Finding the biaxial strain in the (0001) plane that gives AlN (wurtzite) a target effective hole mass

This page tracks a search for the biaxial strain in the (0001) plane that brings the effective hole mass of AlN (wurtzite) to 0.874 mₑ within 0.010 mₑ, with each run done in VASP at the PBEsol level. The settings open to us are -2, 0, +1 and +2 %, and no runs are possible in between.

A first run at +1 % comes out at 0.646 mₑ.

Since the value is too low and one point alone gives no direction, we try +2 % next, which yields 0.636 mₑ.

That moved away from the target, so we turn around and try −2 %, which yields 0.867 mₑ.

With that, the result sits within the tolerance of the target, and the search closes after three runs.